## Searching among crystals of space group P6/mmm for a target elastic constant C11

We have 10 crystals of space group P6/mmm and want one with an elastic constant C11 of 184 GPa, give or take 20 GPa. The elastic constant C11 is calculated with PBEsol, using VASP, for one crystal at a time.

The following table gives the volume per atom for each candidate, as obtained in earlier calculations.

| candidate | volume per atom (Å³) |
|---|---|
| ThCu2 | 18.58 |
| HfB2 | 9.73 |
| MgCu2 | 14.02 |
| LiZnC12 | 11.71 |
| HfTi3B8 | 8.76 |
| MgB2 | 9.48 |
| Sc3HfB8 | 9.81 |
| TiCu2 | 12.79 |
| LaPd5 | 17.91 |
| LaMg2Al3 | 21.50 |

The search is guided by a trend seen in earlier results for crystals of space group P6/mmm, where a larger volume per atom mostly goes with a lower elastic constant C11. The first candidate is LaMg2Al3, and its elastic constant C11 comes out as 109 GPa. We fell short, so next comes ThCu2, whose volume per atom of 18.58 Å³ is smaller. Its result is 178 GPa. That is within the tolerance, so this crystal is the one we wanted.